In this exercise, the share of Pb replaced by Ge is varied until the lattice parameter a of PbO2 (Pa-3) lies within 0.020 Å of 5.343 Å. The lattice parameter a is calculated with PET-OMat-S in UPET 0.3.1. For this exercise, the available settings are limited to 0, 6.25, 12.5 and 25 %.

Starting at 6.25 %, the result is 5.410 Å. At this point the result is too high, but one run cannot show the direction. A second run at 25 % yields 5.287 Å. Drawing a straight line through the last two results gives an estimate of about 16.5 %. We run at 12.5 %, the nearest available setting, and get 5.374 Å. Since 5.343 Å lies between the results for the adjacent settings 12.5 % and 25 %, and neither is within the tolerance, no available setting fits. The best we can report is 12.5 %, giving 5.374 Å. Linear interpolation between the two suggests about 17.0 %.